Runs with rev-vdW-DF2 in Quantum ESPRESSO determine at which biaxial strain in the (010) plane the strain normal to the plane of Sn2SeS (Pmn2_1) comes to -1.13 %, within 0.10 %. Only the settings -2, -1, +1 and +2 % are accessible to the calculations.

A first run at -1 % gives 0.49 %. The current value is too high, and a crystal that is stretched in a plane usually gets thinner across it. The search therefore moves to +1 %, which yields -0.56 %. A straight line through the last two runs reaches the target at about +2.1 %. The nearest available setting, +2 %, gives -1.08 %. This is within tolerance of the target, -1.13 %, and the search ends after three runs.

Summary of all runs in order of execution:

| strain (%) | normal strain (%) |
|---|---|
| -1 | 0.49 |
| 1 | -0.56 |
| 2 | -1.08 |